This section looks for one among 9 crystals of space group Cmc2_1 with a maximum zone-centre phonon frequency without LO shift of 195.55 cm⁻¹, within 20.00 cm⁻¹. Candidates are calculated one at a time with PET-OMat-S+D3(BJ) in UPET.

Earlier calculations give the volume per atom for every candidate. They are listed below.

```
candidate	volume per atom (Å³)
In2S3	23.686
ScHS2	19.030
In2Se3	27.090
Zn2CdO3	13.456
GaInS3	22.184
GaIn2Sb3	32.823
In2O3	12.816
GaIn2P3	23.604
In2Te3	33.289
```

The choice is guided by earlier results. For crystals of space group Cmc2_1, those with a larger volume per atom mostly show a lower maximum zone-centre phonon frequency without LO shift. The search starts with ScHS2. It gives 2474.44 cm⁻¹. Since this is too high, GaIn2Sb3 is chosen next. Its volume per atom, 32.823 Å³, is larger. It gives 207.50 cm⁻¹. This crystal fits. Two runs were made in all.